### Crystals that contain magnesium screened by minimum direct gap

Task: among 10 crystals that contain magnesium, find one with a minimum direct gap of 1.502 eV (tolerance 0.100 eV). Method: LDA, in SIESTA 5.4.2, one candidate per run. Structures: relaxed with HSE06 before these calculations. Already available for all candidates is the mean atomic mass:

```
candidate,mean atomic mass (u)
MgZrO3 (Imma),32.71
BaMg2As2 (P-3m1),67.16
Mg3N2 (R-3c),20.19
MgSnAsP (I2_12_12_1),62.23
Mg3Hg2Se5 (I-4m2),86.90
MgSnPbSe3 (P3m1),97.85
MgSiO3 (R-3),20.08
MgZnSe2 (R3m),61.91
MgSc2O4 (R3m),25.46
KMg4As2P (P4/mmm),39.64
```

Trend for crystals that contain magnesium from earlier results: higher mean atomic mass, mostly smaller minimum direct gap. The candidates are chosen accordingly. For BaMg2As2, the first candidate, the minimum direct gap is 1.354 eV. Too low. Next candidate, lower in mean atomic mass: MgSnAsP (62.23 u), with 0.824 eV. With MgSnAsP, the result moved away from the target. The rule of thumb fails here, so mean atomic mass is not the only factor. The search continues. Since the last result is too low, the next candidate has a lower mean atomic mass: MgZnSe2, at 61.91 u, giving 1.577 eV. This meets the target of 1.502 eV, so the search ends with this crystal.